## Determination of the biaxial strain in the (010) plane at which AlGaAsP (Pmm2) attains a given strain normal to the plane

The strain normal to the plane of AlGaAsP (Pmm2) is to be brought to 1.41 %, with a tolerance of 0.10 %, by varying the biaxial strain in the (010) plane. All values are obtained from PBE calculations in VASP. Calculations can be carried out at the following settings only: -2.4, -1.2, +1.2 and +2.4 %.

The search is begun at +1.2 %, where -0.61 % is found. The next setting is fixed by the observation that a crystal that is stretched in a plane usually gets thinner across it. As the present value is too low, the run is made at -1.2 %. It gives 0.69 %. The linear estimate from the last two runs is about -2.5 %. Since -2.4 % is the nearest available setting, it is chosen, and it gives 1.46 %. The result agrees with the target within the tolerance, so the search is stopped after three runs.

The runs are collected in the following table, in the order in which they were made.

<table>
<tr><th>strain (%)</th><th>normal strain (%)</th></tr>
<tr><td>1.2</td><td>-0.61</td></tr>
<tr><td>-1.2</td><td>0.69</td></tr>
<tr><td>-2.4</td><td>1.46</td></tr>
</table>